We seek the thickness of a film with (11-20) faces for which the mean nearest-neighbour distance of TiBeB (P-6m2) equals 1.9914 Å within 0.0003 Å. The calculations are done with PET-OMAD-S using UPET 0.3.1. Only the settings 4.9, 6.6, 8.2 and 9.8 Å were available for the runs.

The starting point is 8.2 Å. It gives 2.0008 Å. The result is above the target. With only one point, the direction is unknown. A run at 4.9 Å gives 1.9916 Å. This is close enough to the target value of 1.9914 Å. The search therefore ends.